My question here is simple: what biaxial strain in the (001) plane brings the volume per atom of Zn3P2 (Ia-3) to 18.01 Å³, give or take 0.02 Å³? To find out, I ran PET-MAD-S 1.6+D3(BJ) calculations in UPET 0.3.1. I could only run the calculations at 0, +1, +2 and +3 %, so the answer has to come from those settings.

I began with 0 %, which gives 17.86 Å³. So far the value was too low. It is well established that stretching a crystal usually gives it more volume, so the next setting to try was +2 %, and it gave 18.18 Å³. Fitting a straight line to the last two runs points to about +0.9 %. The nearest setting, +1 %, gives 18.02 Å³. This is within the tolerance, so the search is over.